Finding a target Young's modulus among crystals of three elements

Which of 11 crystals of three elements has a Young's modulus of 17.0 GPa, within 2.0 GPa? This is answered by calculating the Young's modulus of one candidate at a time, with HSE06+D3 in VASP.

The table below lists the mean nearest-neighbour distance of each candidate, taken from earlier calculations.

```
candidate        mean nearest-neighbour distance (Å)
PNF2 (Cmc2_1)                                   1.54
Zr2Se3S (P-3m1)                                 2.63
CSO (R3m)                                       1.29
ZrMo2O8 (P-3m1)                                 1.77
ScSiSe3 (P-31m)                                 2.36
ZrSeS (P2/m)                                    2.60
AsNF2 (Cmc2_1)                                  1.70
Al2SeS (Cm)                                     2.35
Ga2TeSe (P3m1)                                  2.51
SeCO (R3m)                                      1.34
ScSiTe3 (P-31m)                                 2.55
```

Within crystals of three elements, previous results show a link between the two properties: a larger mean nearest-neighbour distance mostly means a higher Young's modulus. The next candidate is chosen with this in mind. ScSiTe3 is calculated first, with a result of 33.4 GPa. The last result is too high, so a crystal with a smaller mean nearest-neighbour distance is next: ZrMo2O8, whose mean nearest-neighbour distance is 1.77 Å. It gives 47.8 GPa. The result for ZrMo2O8 moved away from the target, against the rule of thumb. So the mean nearest-neighbour distance is not all that counts, and the search continues. To bring the result down, the search picks a crystal with a smaller mean nearest-neighbour distance: CSO (1.29 Å). It gives 6.6 GPa. Drawing a straight line through the last two points gives a mean nearest-neighbour distance of roughly 1.41 Å for the target, and the nearest remaining candidate, SeCO (1.34 Å), yields 6.5 GPa. SeCO did not follow the rule of thumb: its result lies further from the target. The mean nearest-neighbour distance is therefore not all that matters. The search goes on. To bring the result up, the search picks a crystal with a larger mean nearest-neighbour distance: AsNF2 (1.70 Å). It gives 17.2 GPa. This is the crystal that was looked for, found after five runs.